We calculate the band gap of Si2SnO6 (C222) with PBE+D3(BJ) in CP2K 2026.2 at several values of the biaxial strain in the (001) plane until it equals 3.34 eV within 0.01 eV. All structures had been relaxed with PBEsol first. The search is restricted to the settings 0, +1.5, +3 and +4.5 %.

Start at 0 %, which gives 3.44 eV. With the extreme setting the value is too high, which leaves settings on one side only. +3 % comes next and gives 3.34 eV. The target of 3.34 eV is met within the tolerance, and the search stops here.